Which of 15 crystals that contain calcium has a volume per atom of 19.783 Å³, within 0.400 Å³? The volume per atom is calculated with LDA in SIESTA, one candidate at a time. Each candidate's mean atomic mass is already available, as the table shows.

```
candidate,structure,mean atomic mass (u)
CaMgS2,P4/mmm,32.1
CaMg2N2,P-3m1,23.3
Ca3MgF8,Pm-3m,24.7
Ba2CaMoO6,I4/m,50.7
CaZn2As2,P-3m1,64.1
CaAg2GeO4,I-42m,49.1
CaHgO2,R-3m,68.2
CaMgF4,P4/mmm,23.4
Ca2NbSnO6,P4/mmm,38.8
CaMg14Nb,P-6m2,29.6
CaZrTiPbO6,I-4,48.2
CaSnO3,cubic perovskite,41.4
Ca2In2O5,I4/mmm,43.3
Ca3SeC,Pm-3m,42.2
Ca2TeSe,P-6m2,71.7
```

The choice is guided by earlier results for crystals that contain calcium, in which a higher mean atomic mass mostly comes with a larger volume per atom.

We begin with CaMg2N2. Its volume per atom comes out as 12.730 Å³. To bring the value up, we pick a crystal whose mean atomic mass is higher: CaZrTiPbO6, at 48.2 u. The result is 12.204 Å³. Contrary to expectation, the result for CaZrTiPbO6 lies further from the target. The mean atomic mass is only a rough guide, and we continue. Since the value is too low, we choose Ca2TeSe, whose mean atomic mass is higher, at 71.7 u. Its result is 27.597 Å³. From a straight line through the two latest results, we expect the target near a mean atomic mass of 59.8 u. The nearest remaining candidate is CaZn2As2, with 64.1 u, which gives 19.729 Å³. No further crystals need to be checked, since this one is within the tolerance of the target.